We look for the biaxial strain in the (0001) plane that gives WS2 (P6_3/mmc) a mean nearest-neighbour distance of 2.4183 Å, to within 0.0020 Å, using SevenNet-l3i5+D3(BJ) in SevenNet. The setup allows runs at 0, +1.5, +3 and +4.5 % and at no other settings.

First run at 0 %: 2.4090 Å. So far the value is too low, and stretching a crystal usually moves its atoms apart. This points to +3 % as the next setting. It gives 2.4296 Å. A straight line through the last two runs reaches the target at about +1.4 %. The nearest available setting is +1.5 %, and it gives 2.4190 Å. The value is close enough to 2.4183 Å, so the search closes after three runs.